This part of the report searches 12 crystals that contain cadmium for one with a maximum zone-centre phonon frequency without LO shift of 188 cm⁻¹, within 10 cm⁻¹, and the maximum zone-centre phonon frequency without LO shift of each candidate is calculated in turn with PET-OMAD-S in UPET 0.3.1.

From earlier calculations, the volume per atom is available for every candidate, as shown in the following table.

```
candidate              volume per atom (Å³)
Cd4Si2GeSnN8 (P1)                    12.976
Cd6Te2SeS3 (P3m1)                    28.277
BeCd4Te3Se2 (Imm2)                   29.158
ZnCd3HgTe5 (R3m)                     33.048
Cs2CdSnCl6 (P4/mmm)                  30.816
CdSiSbP (R3m)                        24.970
ZnCdHgTe3 (P3m1)                     32.264
CdTe (wurtzite)                      34.269
Zn2Cd3Se3S2 (Cm)                     24.285
CdAgSb (half-Heusler)                23.426
MgCd3TeSe3 (P3m1)                    29.261
MgZnCdTe3 (P6_3mc)                   31.828
```

Among crystals that contain cadmium, previous results suggest that when the volume per atom is larger, the maximum zone-centre phonon frequency without LO shift is mostly lower, so this relation was used to select candidates. The search begins with Cd4Si2GeSnN8, for which the calculation gives 848 cm⁻¹. The result is too high, which points to a larger volume per atom. The next candidate is therefore ZnCd3HgTe5, with a volume per atom of 33.048 Å³, and it gives 182 cm⁻¹. As this falls within the allowed deviation from 188 cm⁻¹, this crystal is the one that was sought, and the search stopped here.